The aim is a volume per atom of 29.289 Å³ for Cd2TeS (R3m), within 0.060 Å³. The pressure required is searched for with PBEsol in SIESTA. No settings other than 0, 0.5, 1 and 1.5 GPa were considered in the runs.

The first calculation, at 1 GPa, results in 28.849 Å³. It is known that pressure lowers the volume per atom. As the current value is too low, 0.5 GPa is run next and gives 29.116 Å³. A straight line through the last two runs reaches the target at about 0.18 GPa. The nearest available setting, 0 GPa, gives 29.404 Å³. No setting meets the target. The neighbouring settings 0 GPa and 0.5 GPa give results on either side of 29.289 Å³, but neither lies within the tolerance. The closer of the two is 0 GPa, with 29.404 Å³. Linear interpolation between them reaches the target at about 0.20 GPa.